I want to find, among 10 crystals that contain scandium, one with a Young's modulus of 138 GPa within 7 GPa. Each candidate is calculated separately with SevenNet-l3i5+D3(BJ) in SevenNet.

From earlier calculations, the candidates have the following volumes per atom.

| candidate | structure | volume per atom (Å³) |
|---|---|---|
| ScAlCu2O4 | P2/m | 11.312 |
| ScTaO4 | Cmmm | 12.009 |
| ScInO3 | R-3 | 12.377 |
| LiScSe2 | I4_1/amd | 19.647 |
| Sc4GeO8 | C2/m | 12.050 |
| LuScBr2O2 | P4mm | 18.724 |
| Sc4InN5 | R-3m | 11.513 |
| LaSc2AlO6 | R3 | 11.559 |
| Sc2AlGaSe6 | Cm | 22.700 |
| ScGaInN3 | Pc | 13.799 |

Earlier results for crystals that contain scandium show that those with a larger volume per atom mostly have a lower Young's modulus. I use this to choose the next candidate.

The first candidate is Sc2AlGaSe6. Its Young's modulus is 52 GPa. Too low. I move to a smaller volume per atom and choose LiScSe2 (19.647 Å³), which gives 89 GPa. To bring the value up I need a smaller volume per atom, so I calculate LuScBr2O2 (18.724 Å³) and find 62 GPa. Contrary to the rule of thumb, LuScBr2O2 brings me further from the target. I note that the volume per atom is not all that counts and carry on. To bring the value up I need a smaller volume per atom, so I calculate ScInO3 (12.377 Å³) and find 176 GPa. A linear estimate from the last two results gives a volume per atom of about 14.493 Å³. The closest remaining candidate is ScGaInN3 (13.799 Å³), which yields 141 GPa. The result is within the tolerance, so this is the crystal I wanted.